The question is: what biaxial strain in the (001) plane brings the volume per atom of VAl3 (I4/mmm) to 14.541 Å³, to within 0.040 Å³? The calculations use MACE-MPA-0 in MACE 0.3.16. The available settings are 0, +1, +2 and +3 %. Values between them cannot be run.

Starting at 0 %, the calculation gives 14.228 Å³. At this point the result is too low. It is known that stretching a crystal usually gives it more volume. Applying this, the next setting is +1 %, and the run gives 14.452 Å³.

The direction was right, but the step was too small. A run at +2 %, further in the same direction, gives 14.670 Å³. No available setting meets the tolerance. The settings +1 % and +2 % are neighbours, and the target of 14.541 Å³ falls between their results. Of these, +1 % comes closest, with 14.452 Å³. Linear interpolation between them places the target at about +1.4 %.